# A survey of crystals of space group P1 for a target density

Among 12 crystals of space group P1, we seek one whose density is 2.99 g/cm³ within 0.30 g/cm³, calculating candidates one by one with PBE in VASP. The following table lists the known mean atomic mass of all candidates.

\begin{tabular}{lr}
\hline
candidate & mean atomic mass (u) \\
\hline
BaAlH6 & 21.30 \\
SiC & 20.05 \\
B3P2 & 18.88 \\
ZrB2 & 37.61 \\
NbAs4 & 78.52 \\
AlB2As3 & 45.56 \\
MgSnN & 52.34 \\
Rb & 85.47 \\
Ag6PdRh3 & 106.24 \\
Mg2O & 21.54 \\
SnO & 67.35 \\
CuAu2Rh5 & 121.50 \\
\hline
\end{tabular}

For crystals of space group P1, previous results indicate that the density tends to be higher when the mean atomic mass is higher. This tendency informs which candidate is tried.

1. We begin with Ag6PdRh3, which gives 10.79 g/cm³.
2. This is too high, so a crystal with a lower mean atomic mass is taken next: ZrB2, whose mean atomic mass is 37.61 u. It gives 6.07 g/cm³.
3. As the result exceeds the target, the next candidate should have a lower mean atomic mass. B3P2, with 18.88 u, yields 2.77 g/cm³.

The result agrees with the target of 2.99 g/cm³ to within the tolerance, so this crystal is the one required.